Tuning the density of HfB2 (P6/mmm) by biaxial strain in the (0001) plane

The target is a density of 11.39 g/cm³ for HfB2 (P6/mmm), with a tolerance of 0.02 g/cm³. The setting varied is biaxial strain in the (0001) plane, and each point is calculated with LDA in SIESTA. Only 0, +0.8, +1.6 and +2.4 % can be used as settings for the runs.

A first calculation at 0 % returns 11.64 g/cm³. Because stretching a crystal usually lowers its density, a value that is too high points to +0.8 % as the next setting. That run gives 11.51 g/cm³. The last two runs, joined by a straight line, point to about +1.54 %. At +1.6 %, the nearest setting available, the result is 11.38 g/cm³. This is within the tolerance, so the search ends after three runs.